### Search for the pressure that yields a target density in B4AsP2N (Amm2)

This search addresses the pressure at which B4AsP2N (Amm2) attains a density of 3.874 g/cm³ (tolerance 0.010 g/cm³), using CP2K at the PBE level. Only the settings 0, 4, 8 and 12 GPa were accessible to the calculations.

An initial run at 0 GPa yields 3.708 g/cm³. 8 GPa was tried next, because the value so far was too low and pressure raises the density. It gave 3.875 g/cm³. This result is within the tolerance, so the search was concluded. An interpolated setting of about 7.95 GPa is obtained for a value of exactly 3.874 g/cm³.